The task is to find the biaxial strain in the (0001) plane that brings the volume per atom of ZrSiC2 (P3m1) to 12.95 Å³, within 0.03 Å³, using PBEsol in GPAW 26.7.0. The runs available to us cover -1, 0, +1 and +2 %, and nothing in between.

The first run, at 0 %, gives 13.14 Å³. We are too high at this point. The physics helps here: stretching a crystal usually gives it more volume. So we move to -1 %, and that gives 12.96 Å³. Here the result is inside the tolerance, and the search is done after two runs.